At which strain along [0001] under uniaxial stress does the volume per atom of Zn2Cd2SeS3 (P3m1) come to 23.13 Å³, to within 0.01 Å³? Calculations with Stillinger-Weber in LAMMPS are used to answer this. Calculations are available only at the following settings: 0, +0.5, +1 and +1.5 %.

A first calculation at 0 % returns 23.07 Å³. So far the result is too low. It is known that stretching a crystal usually gives it more volume. The search therefore moves to +0.5 %, which yields 23.13 Å³. This value meets the target of 23.13 Å³ within the tolerance, which concludes the search.